Choice of the strain along [11-20] under uniaxial stress for a given band gap of MgZnGe2O6 (R3)

We search for the strain along [11-20] under uniaxial stress that brings the band gap of MgZnGe2O6 (R3) to 4.938 eV ± 0.010 eV. All runs use mBJ in VASP. Relaxation of the structures was done earlier with PBEsol, not with the method used here. Runs are possible only at -2.4, -1.2, 0, +1.2 and +2.4 %.

The first run, at 0 %, gives 4.880 eV.

This lies below the target. A second setting, +1.2 %, is tried to find the direction. The result is 4.810 eV.

A linear estimate from the last two runs puts the target near -1.0 %. We run at -1.2 %, the closest setting, and get 4.934 eV.

That is close enough to 4.938 eV. No further runs are needed.